The strain normal to the plane of ScBO3 (R-3c) depends on the biaxial strain in the (11-20) plane. We look for the biaxial strain in the (11-20) plane at which it equals -0.74 %, within 0.10 %. All runs use PBE in VASP. The calculations are limited to the settings -2, -1, +1 and +2 %.

Step 1: run at -2 %. The value is 1.43 %.

Physics helps here: a crystal that is stretched in a plane usually gets thinner across it. The current value is too high. So we move to -1 %. Its result is 0.71 %.

The linear estimate is +1.0 %. Of the available settings, +1 % is nearest. It yields -0.69 %.

The result agrees with the target -0.74 % within the tolerance. We stop after three runs.